The question addressed was at which strain along [11-20] under uniaxial stress the minimum direct gap of Se (P3_221) attains 1.17 eV, within 0.01 eV. It was answered by r2SCAN+D3(BJ) calculations performed with GPAW. Runs are available at -2.25, -1.5, -0.75 and 0 % only.

The search was started at 0 %. The result was 1.24 eV.

A value above the target was obtained in the first run, which used a setting at one end of the range. The search is therefore continued on the one remaining side, with -1.5 %. The result is 1.17 eV.

The value of 1.17 eV at -1.5 % satisfies the target. The search was ended after two runs.